Target for Ta2NbRu3 (P4/mmm): a lattice parameter c of 10.012 Å, within 0.006 Å. I change the pressure and calculate each setting with PET-OMAD-S in UPET. Runs are possible at 0, 5, 10 and 20 GPa and at no other setting.

The first run, at 20 GPa, gives 9.939 Å.

So far the result is too low. I know that pressure usually shortens the lattice parameters, so the next setting to try was 5 GPa. It gave 10.042 Å.

Drawing a straight line through the last two points puts the target near 9.4 GPa. At 10 GPa, the nearest available, the result is 10.011 Å.

Good enough: the result is within tolerance, and I made three runs in total.